# Finding the strain along [0001] under uniaxial stress that gives LiCrO2 (R-3m) a wanted transverse strain

Here we search for the strain along [0001] under uniaxial stress that gives LiCrO2 (R-3m) a transverse strain of -0.22 %, within 0.02 %, using PBEsol in VASP. Only the settings -1.6, -0.8, +0.8 and +1.6 % are available for runs.

The search begins at -0.8 %, which gives 0.11 %. Because a crystal that is stretched in one direction usually shrinks across it, a value that is too high points to +1.6 %. That run gives -0.21 %. That is close enough to -0.22 %, so we stop.